Which biaxial strain in the (100) plane gives Fe5Ni2Pt3 (P4/mmm) a density of 12.804 g/cm³ within 0.020 g/cm³? Calculations with SevenNet-0 in SevenNet 0.13.0 answer this. Only -4.5, -3, -1.5 and 0 % can be used as settings for the runs.

At -3 %, the first calculation yields 12.911 g/cm³. Because stretching a crystal usually lowers its density, a value that is too high points to 0 % as the next setting. That run gives 12.670 g/cm³. By a linear estimate, the target lies at about -1.7 %. The next run uses -1.5 %, the nearest available, and gives 12.813 g/cm³. This is within the tolerance, so the search ends after three runs.